## Finding the share of As replaced by Te that gives Al6SbAs4P (C222) the wanted lattice parameter c

At which share of As replaced by Te does the lattice parameter c of Al6SbAs4P (C222) reach 5.801 Å, within 0.005 Å? I answer this question with PBEsol calculations in VASP 6.6.1. The settings at which I am able to carry out runs are 0, 6.25, 12.5 and 25 %.

I begin at 25 %, which gives 5.833 Å.

At the extreme setting I started from, the result was too high. With just one direction left open, 6.25 % is next, and it gives 5.752 Å.

From the last two runs, a straight line suggests about 17.6 %. I take 12.5 %, the nearest available setting, which gives 5.802 Å.

This result lies within the tolerance of the target value, so no further run is needed.

For reference, here are all the runs from this section, in the order I carried them out.

\begin{tabular}{lr}
\hline
share replaced (\%) & c (Å) \\
\hline
25 & 5.833 \\
6.25 & 5.752 \\
12.5 & 5.802 \\
\hline
\end{tabular}